# Picking a crystal by transverse speed of sound among crystals of space group P3m1

Among 16 crystals of space group P3m1, I looked for one with a transverse speed of sound of 3.280 km/s, give or take 0.100 km/s. Each candidate was calculated separately with r2SCAN in the unnamed code.

Here is the mean nearest-neighbour distance for each candidate, taken from earlier calculations:

```
candidate,mean nearest-neighbour distance (Å)
NbMoSi,2.500
Mg3Te2Se,2.684
SiSnC2,1.954
TiNbCN,2.199
YScInN3,2.319
Cu2AgRh,2.576
TiNb2SiC4,1.997
Al3SbAs2,2.492
Ga2InAs2P,2.464
TaMoN,2.140
AgRh2Ru,2.646
TiNbB,2.229
Si2Ge3Sn,2.433
Al3CoCu,2.411
HfRuN,2.154
Y3Sc2InN6,2.343
```

For crystals of space group P3m1, earlier results suggest that those with a larger mean nearest-neighbour distance mostly have a lower transverse speed of sound. That helps narrow down which candidate to try.

1. Starting with SiSnC2, the calculated transverse speed of sound is 4.806 km/s.
2. Too high. Moving to a larger mean nearest-neighbour distance, the next candidate is YScInN3 (2.319 Å), which gives 4.188 km/s.
3. That's above the target. Next is NbMoSi, whose mean nearest-neighbour distance is larger at 2.500 Å, and it gives 2.594 km/s.
4. Drawing a straight line through the previous two points, the target should be near a mean nearest-neighbour distance of 2.422 Å. The nearest remaining candidate is Si2Ge3Sn, at 2.433 Å, which gives 3.342 km/s.

This one meets the target of 3.280 km/s, so the search ends here after four runs.